## A search among films that contain tellurium for a prescribed electron affinity

Calculations with PBE in SIESTA are used to identify which of 8 films that contain tellurium has an electron affinity of 3.86 eV, within 0.05 eV. The candidates are treated one at a time. Prior to these calculations, all structures were relaxed with LDA. The table below gives, for each candidate, the band gap from earlier calculations.

```
candidate,crystal structure,film,band gap (eV)
MgCdTe2(11-20),P3m1,6.8 Å,2.51
Zn2CdHg2Te5(010),Cm,4.4 Å,2.24
ZnHgTeSe(11-20),R3m,6.4 Å,1.60
Ge2SnTe2Se(11-20),P3m1,8.3 Å,0.64
ZnTe(110),zinc blende,12.7 Å,2.18
Sb4Te5Se(110),C2/m,7.1 Å,0.53
Ga2GeTe(11-20),R3m,4.2 Å,1.23
Pt2TeSeS2(010),Cm,3.8 Å,0.47
```

Among films that contain tellurium, a larger band gap has mostly gone with a smaller electron affinity in earlier results, and the search makes use of this.

The first crystal calculated is Pt2TeSeS2(010), with the result 4.32 eV.

Since the value is too high, a candidate with a larger band gap follows, namely ZnHgTeSe(11-20) with 1.60 eV. The calculation gives 3.48 eV.

A straight line through the last two results puts the target at a band gap of about 1.09 eV. Of the remaining candidates, Ga2GeTe(11-20) comes nearest (1.23 eV), and it gives 3.67 eV.

A straight line through the last two results puts the target at a band gap of about 0.86 eV. Ge2SnTe2Se(11-20) comes nearest among those left, at 0.64 eV. It gives 3.88 eV.

The search is complete, since this crystal meets the target, 3.86 eV.